## ScRu (CsCl type): reaching a target basal-plane product of resistivity and mean free path by varying the biaxial strain in the (001) plane

For ScRu (CsCl type), the task is to find the biaxial strain in the (001) plane at which the basal-plane product of resistivity and mean free path comes to 6.06 ×10⁻¹⁶ Ω m², give or take 0.01 ×10⁻¹⁶ Ω m². The runs were done with LDA in VASP 6.6.1. Since the calculations can only be done at -1, -0.5, +0.5 and +1 %, the question really comes down to which of these settings gets closest.

A first run at +1 % gives 6.26 ×10⁻¹⁶ Ω m². Starting at an extreme setting has a useful consequence here: the value was too high, so every remaining candidate lies on the same side. The next run used +0.5 % and returned 6.23 ×10⁻¹⁶ Ω m².

That step went the right way but not far enough, so the next run is at -0.5 %, further on. It gives 6.16 ×10⁻¹⁶ Ω m². This is closer, but still short of the target. So I went on to -1 %, which gives 6.06 ×10⁻¹⁶ Ω m². This is close enough to the target of 6.06 ×10⁻¹⁶ Ω m², and the search ends after four runs.